Data for crystals that contain hafnium: locating a given bulk modulus

A bulk modulus of 103 GPa, to within 6 GPa, is sought among 13 crystals that contain hafnium. Each candidate in turn is calculated with PET-OMat-S in UPET. Earlier calculations provide the formation energy of every candidate, as listed in the following table.

```
candidate	structure	formation energy (eV/atom)
HfAlPd6	P4/mmm	-0.771
Zr2Hf2NbN5	R-3m	-1.657
HfTaGa4	Pmmm	-0.129
Hf3CN2	Immm	-1.592
Hf4Pt7Ge6	Im-3m	-0.643
Hf3Nb2Mo3N8	Pm	-0.934
BaHfSb2	I4/mmm	-0.602
Zr7HfS4	Cm	-1.069
Zr2Hf4CN5	Cm	-1.704
HfTi2CN2	P3m1	-1.500
HfTa2Si4Ge2	C222	-0.393
ZrHfSn	P-62m	-0.404
HfCoIr2Si4	Pm	-0.543
```

In earlier results for crystals that contain hafnium, a lower bulk modulus was mostly found where the formation energy was higher. This relation, limited to crystals that contain hafnium, is used to select candidates.

Beginning with ZrHfSn, the result is 111 GPa.

Too high, so the search moves to a higher formation energy. HfTa2Si4Ge2, at -0.393 eV/atom, yields 160 GPa.

The value for HfTa2Si4Ge2 departs from the target, contrary to expectation from its formation energy. Other factors play a part, and the search proceeds. Since the result exceeds the target, HfTaGa4 is chosen next for its higher formation energy of -0.129 eV/atom. Its value is 105 GPa.

That is within the tolerance: HfTaGa4 gives 105 GPa, and three runs were needed in all.